The thickness of a film with (010) faces is sought at which VW2Si6 (Immm) has a surface energy of 2.67 J/m² (tolerance 0.01 J/m²). Runs are done with PBEsol in CP2K 2026.2. Only 3.9, 7.8, 11.7 and 15.6 Å are available as settings for the runs.

At 15.6 Å, the first calculation yields 2.73 J/m². With 7.8 Å, the next run gives 2.67 J/m². This follows from the first run, which used the outermost setting and returned a value that was too high, so only one side of the range was left to search. That meets the target of 2.67 J/m² within the set tolerance, so no further runs are needed.